For Ga2TeSe (P6_3mc), find the biaxial strain in the (0001) plane at which the density comes to 5.21 g/cm³ within 0.01 g/cm³. Each run is a calculation with rev-vdW-DF2 in VASP 6.6.1. Results can be obtained for -1.6, -0.8, 0, +0.8 and +1.6 %, and for no other settings.

At 0 %, the first run gives 5.15 g/cm³.

The value so far is too low. Since stretching a crystal usually lowers its density, the next setting is -0.8 %, which gives 5.21 g/cm³.

That result is close enough to the target of 5.21 g/cm³, and the search stops after two runs.